Finding a crystal with a chosen density among crystals of two elements

The question is which of 10 crystals of two elements has a density of 3.2 g/cm³, within 0.1 g/cm³. I calculate the density for one candidate at a time with PBE+D3(BJ) in the unnamed plane-wave code.

The table lists the known mean atomic mass of each candidate.

```
candidate,mean atomic mass (u)
Ag2O (Pn-3m),77.25
Sn3Se (Fm-3m),108.78
TiCo (CsCl type),53.40
HgTe (P4/nmm),164.09
SnSe (zinc blende),98.84
TiSe (NiAs type),63.42
Si3N4 (P6_3/m),20.04
MgSe (rock salt),51.64
MgI2 (CdI2 type),92.70
CeO2 (fluorite),57.37
```

Earlier results for crystals of two elements show that those with a higher mean atomic mass mostly have a higher density. I use this to guide the choice of the next candidate.

1. The first candidate is TiSe, which gives 6.4 g/cm³.
2. The last value is too high. I continue with Si3N4, whose mean atomic mass of 20.04 u is lower, and get 3.2 g/cm³.

This crystal is the one I was looking for, so the search ends here.